Task: among 14 crystals of space group Pc that contain oxygen, identify one whose formation energy is -1.4504 eV/atom to within 0.0800 eV/atom. The formation energy is obtained with PBEsol calculations in Quantum ESPRESSO, one crystal at a time. The candidates and their volumes per atom, as found in earlier calculations, are given in the table.

\begin{tabular}{lr}
\hline
candidate & volume per atom (Å³) \\
\hline
Cs2H2SeSO8 & 16.899 \\
NaLiI2O6 & 16.825 \\
ZrTiO4 & 10.837 \\
ZrNbO4 & 10.787 \\
ZrGeO4 & 10.530 \\
ScNbO4 & 10.731 \\
ZrVO4 & 10.521 \\
TiVO4 & 10.048 \\
Cs2ZnCdO3 & 18.412 \\
ZrWN2O2 & 10.863 \\
Na2BeSiO4 & 10.769 \\
Li2BeSiO4 & 8.827 \\
BeAg2SiO4 & 11.085 \\
HfWN2O2 & 10.778 \\
\hline
\end{tabular}

Among crystals of space group Pc that contain oxygen, a larger volume per atom has mostly gone with a higher formation energy in earlier results, and we use this to choose.

First, ZrNbO4: -3.0119 eV/atom. Since the value falls short of the target, we choose a larger volume per atom: Cs2H2SeSO8 (16.899 Å³), which gives -1.4457 eV/atom. This is the crystal we were looking for, so the search ends here.